For Mn3RhN (Pm-3m), we searched for the pressure yielding a maximum zone-centre phonon frequency without LO shift of 649.48 cm⁻¹ within 2.00 cm⁻¹, with each run calculated at the LDA level in VASP. Runs can be carried out only at 0, 3, 6 and 12 GPa, with no intermediate settings.

At 0 GPa, the initial run returns 625.23 cm⁻¹.

With the first run placed at one end of the range of settings and its result too low, all remaining candidates lie on a single side. Among them, 6 GPa comes next, and it gives 650.46 cm⁻¹.

The value is within the tolerance, which ends the search.